Calculations with PBE in GPAW 26.7.0 are used to track down the biaxial strain in the (010) plane at which the minimum direct gap of ZnCd3Se4 (Cm) comes to 0.772 eV, allowing a margin of 0.002 eV. The geometry of each crystal came from an earlier relaxation with PBEsol, a method other than the one used for the values here. Because runs can only be performed at -2, -1, 0, +1 and +2 %, the question comes down to choosing among these settings.

To begin with, a run at 0 % gives 0.728 eV. This result is below the target, and one run alone cannot show which way the setting should move, so the next run is made at -2 %, giving 0.779 eV.

The target lies between the results at -2 % and 0 %, so the next run is made at -1 %, which falls between the two. It gives 0.773 eV. This is within the tolerance of the target value, so no further runs are needed. To reach exactly 0.772 eV, interpolation between the runs points to about -0.98 %.

Gathered in one place, the runs look like this, listed from first to last.

\begin{tabular}{lr}
\hline
strain (\%) & minimum direct gap (eV) \\
\hline
0 & 0.728 \\
-2 & 0.779 \\
-1 & 0.773 \\
\hline
\end{tabular}